We now ask which of 12 crystals of space group P4/mmm has a mean nearest-neighbour distance of 2.879 Å, within 0.030 Å, calculating the mean nearest-neighbour distance for one candidate at a time with r2SCAN in VASP 6.6.1.

The table below lists the mean atomic mass of every candidate, which is known in advance.

```
candidate   mean atomic mass (u)
Al3NiCu2                      44
CaYPS                         48
SnPbSO2                       78
CsKF2                         53
NaSc2AgTe4                    91
BaHfSnPbO6                    74
BaHfTi2O6                     51
Ag6AuPd                      119
Sr2ZrTaO6                     54
NaTi2BiO6                     42
Sr3Zr2RuO9                    46
Mg4PbBi2P2                    87
```

Since earlier results for crystals of space group P4/mmm mostly pair a higher mean atomic mass with a larger mean nearest-neighbour distance, we can use the mean atomic mass to steer the search among these candidates.

For the first candidate, BaHfSnPbO6, the mean nearest-neighbour distance comes to 2.224 Å.

As the last result is too low, we pick Ag6AuPd, whose mean atomic mass of 119 u is higher, and find 2.868 Å.

This crystal thus meets the target of 2.879 Å within the tolerance, and the search is complete after two runs.